Biaxial strain in the (100) plane needed for a chosen strain normal to the plane in PtSnS4 (P2/m)

Which biaxial strain in the (100) plane brings the strain normal to the plane of PtSnS4 (P2/m) to -1.3 % within 0.1 %? Runs with PET-OMat-S+D3(BJ) in UPET answer this. The search is limited to -1, -0.5, +0.5 and +1 %. Runs at other settings are not possible.

A first calculation at -0.5 % returns 0.7 %. The value so far is too high. Since a crystal that is stretched in a plane usually gets thinner across it, the next setting is +0.5 %. It gives -0.8 %. A linear estimate from the last two runs points to about +0.83 %. We run the nearest setting, +1 %, and get -1.3 %. The result meets the tolerance. We stop here.